## A search for maximum zone-centre phonon frequency without LO shift among crystals of three elements

Target: a maximum zone-centre phonon frequency without LO shift of 399 cm⁻¹, within 30 cm⁻¹. Candidates: 13 crystals of three elements. Method: PET-OMAD-S in UPET 0.3.1, one calculation per candidate. Each candidate's mean atomic mass is already available. Here they are.

| candidate | mean atomic mass (u) |
|---|---|
| Ga3As2N (I-4m2) | 62.17 |
| Cu4SbAs (P4mm) | 75.14 |
| HgZnTe2 (P3m1) | 130.29 |
| Al3PN2 (I-4m2) | 23.32 |
| TaGaC2 (P6_3mc) | 68.67 |
| Ti2CdPb (Pmmm) | 103.84 |
| Cd3Te2Se (P3m1) | 111.90 |
| Al2PN (R-3m) | 24.74 |
| Ru6WMo (P-6m2) | 110.78 |
| HfZnCu2 (Heusler) | 92.74 |
| AlW2N3 (P3m1) | 72.78 |
| Hf8C3N3 (C2/m) | 107.57 |
| TiPdSi2 (Pmn2_1) | 52.61 |

For crystals of three elements, earlier data suggest the mean atomic mass and the maximum zone-centre phonon frequency without LO shift mostly move in opposite directions: a higher mean atomic mass usually means a lower maximum zone-centre phonon frequency without LO shift. This steers the search.

The search opens with Cd3Te2Se, and the result is 178 cm⁻¹. Since the value falls short, we turn to Cu4SbAs, with a lower mean atomic mass of 75.14 u. The result is 221 cm⁻¹. The result is below the target. Moving to a lower mean atomic mass, we try TiPdSi2 (52.61 u), which gives 393 cm⁻¹. With 393 cm⁻¹, the crystal TiPdSi2 meets the target. That took three runs in total.